Our goal was a volume per atom of 22.51 Å³, within 0.20 Å³, for LaCl3 (P6_3/m). The question was which pressure gave this, and we found out by calculation with PBEsol in VASP. We could only run calculations at 0, 2, 4, 6 and 8 GPa, so we limited the search to these settings.

Our first run was at 0 GPa. It gave 25.75 Å³. At this point the value was too high. We knew that pressure lowers the volume per atom, so we chose 2 GPa as the next setting, on the side that this pointed to. It gave 24.48 Å³. From the last two points, a straight line gave about 5.1 GPa for the target. The nearest available setting was 6 GPa. It gave 22.62 Å³. That was close enough, and the search ended here.